We look for the share of Ta replaced by Ag that gives Ta5W3 (Im-3m) a formation energy of 0.79 eV/atom, within 0.06 eV/atom. Each run is a PBE calculation in Quantum ESPRESSO 7.5. Only the settings 0, 60, 80 and 100 % can be used for the runs.

Run 1 is at 0 %. We get -0.06 eV/atom. Our first run took an end setting. The value came out too low. So we can only move in one direction. We try 80 % and get 1.04 eV/atom.

From the last two runs, a straight line points to about 62 %. We use 60 %, the nearest available setting. The result is 0.76 eV/atom. This lies within the tolerance. The search took three runs.

The following table gives each run from the steps above, in the order they were made.

| share replaced (%) | formation energy (eV/atom) |
|---|---|
| 0 | -0.06 |
| 80 | 1.04 |
| 60 | 0.76 |